Which biaxial strain in the (0001) plane brings the density of LaYB6C6 (R3m) to 4.392 g/cm³, give or take 0.006 g/cm³? Runs with PBEsol in VASP settle it. The available runs cover -1, 0, +1 and +2 % and nothing in between.

We start at 0 % and obtain 4.473 g/cm³. The value so far is too high. Since stretching a crystal usually lowers its density, the next setting to try is +1 %, which gives 4.431 g/cm³. A linear estimate from the last two results points to about +1.9 %. We run the nearest available setting, +2 %, and get 4.393 g/cm³. With 4.393 g/cm³ at +2 %, the target is reached, after three runs.